**Identifying a crystal with a specified band gap among crystals that contain aluminium**

Which of 13 crystals that contain aluminium has a band gap of 5.206 eV, to within 0.200 eV? To answer this, candidates are calculated one after another with r2SCAN0, using VASP 6.6.1. All calculations start from structures that had previously been relaxed with PBEsol. Each candidate's mean atomic mass, known beforehand, is given in the following table.

| candidate | structure | mean atomic mass (u) |
|---|---|---|
| Al3AsP2 | P3m1 | 36.3 |
| LaY2AlO6 | R3 | 44.0 |
| TaAlO4 | Cmmm | 45.3 |
| YScAlN3 | Imm2 | 33.8 |
| InAlSb2 | Pmc2_1 | 96.3 |
| LaAlFe2O6 | R3 | 37.4 |
| LiAlO2 | Pna2_1 | 16.5 |
| Sc4Al3GaO12 | R3 | 26.1 |
| AlIn4BN6 | P3m1 | 48.4 |
| Sc2AlGaO6 | Cm | 28.3 |
| GaAlN2 | P3m1 | 31.2 |
| Sc2AlBiO6 | P-6m2 | 42.2 |
| AlIn4BP6 | P3m1 | 56.9 |

The choice among the candidates draws on earlier results for crystals that contain aluminium, in which those with a higher mean atomic mass mostly have a smaller band gap.

The first candidate is Al3AsP2, whose band gap comes out as 2.915 eV. Since the value falls short of the target, the next candidate was chosen with a lower mean atomic mass. This is Sc4Al3GaO12, at 26.1 u, and the result was 7.499 eV. The last two results, taken on a straight line, point to a mean atomic mass of approximately 31.2 u. This is best matched among the remaining crystals by GaAlN2, with 31.2 u. The result was 5.249 eV. This crystal meets the requirement, and the search is accordingly closed.